Finding the strain along [001] under uniaxial stress that gave BaSnO3 (cubic perovskite) a set mean nearest-neighbour distance

Calculations with PBE in VASP 6.6.1 were used to find the strain along [001] under uniaxial stress that brought the mean nearest-neighbour distance of BaSnO3 (cubic perovskite) to 2.2633 Å, within 0.0006 Å. Settings available for the runs: -1.5, -1, -0.5 and 0 %. Nothing in between could be run.

A first calculation at -1.5 % gave 2.2550 Å.

So far the result was too low. It is known that stretching a crystal usually moves its atoms apart. On that basis -0.5 % was chosen next. It gave 2.2635 Å. The result lay within the tolerance, so the search stopped there.